**Matching a target Debye temperature within a set of crystals with the wurtzite structure**

To find a crystal with a Debye temperature of 142 K (tolerance 30 K) among 11 crystals with the wurtzite structure, we calculated candidates individually with MACE-MPA-0 in MACE.

The table below lists the known mean atomic mass of each candidate.

```
candidate  mean atomic mass (u)
CdTe                     120.00
CdSe                      95.69
SiC                       20.05
AlP                       28.98
CdO                       64.20
BP                        20.89
CdS                       72.23
MgS                       28.18
SiGe                      50.36
CuCl                      49.50
AlSb                      74.37
```

The choice of the next candidate was based on earlier results for crystals with the wurtzite structure, in which a higher mean atomic mass mostly accompanies a lower Debye temperature.

With AlSb as the first candidate, the Debye temperature is 260 K. Being too high, the value calls for a higher mean atomic mass. For CdSe, with 95.69 u, the result is 170 K. With this result within the tolerance, the crystal meets the target of 142 K, and no further candidates were examined.